We look for a maximum zone-centre phonon frequency without LO shift of 991.28 cm⁻¹, within 20.00 cm⁻¹, among 14 crystals of space group Cm. The maximum zone-centre phonon frequency without LO shift is calculated with PBEsol in VASP, one candidate at a time. First, the volume per atom of every candidate. Earlier calculations give these values:

<table>
<tr><th>candidate</th><th>volume per atom (Å³)</th></tr>
<tr><td>Mg2TiSiO6</td><td>10.820</td></tr>
<tr><td>Ga4InAs2P3</td><td>22.073</td></tr>
<tr><td>KAgCl2</td><td>31.811</td></tr>
<tr><td>Bi3SbTe5Se</td><td>32.239</td></tr>
<tr><td>Be3CdTe4</td><td>24.942</td></tr>
<tr><td>AlB3As2P2</td><td>14.574</td></tr>
<tr><td>GaB4P5</td><td>12.976</td></tr>
<tr><td>Si2Ge3Sn</td><td>23.689</td></tr>
<tr><td>Zn6Te5Se</td><td>26.962</td></tr>
<tr><td>CaZn3O4</td><td>13.048</td></tr>
<tr><td>MgIn2Sb</td><td>25.441</td></tr>
<tr><td>ZrHfPb2Se6</td><td>31.175</td></tr>
<tr><td>Zn2Cd3Se2S3</td><td>23.639</td></tr>
<tr><td>Al3GaP4</td><td>20.383</td></tr>
</table>

To choose, we use what earlier results show for crystals of space group Cm. Those with a larger volume per atom mostly have a lower maximum zone-centre phonon frequency without LO shift.

First candidate: Zn6Te5Se. Its maximum zone-centre phonon frequency without LO shift is 202.45 cm⁻¹.

We are below the target. So we look for a smaller volume per atom. Mg2TiSiO6, at 10.820 Å³, gives 982.80 cm⁻¹.

The search is over after two runs: this crystal is the one we were looking for.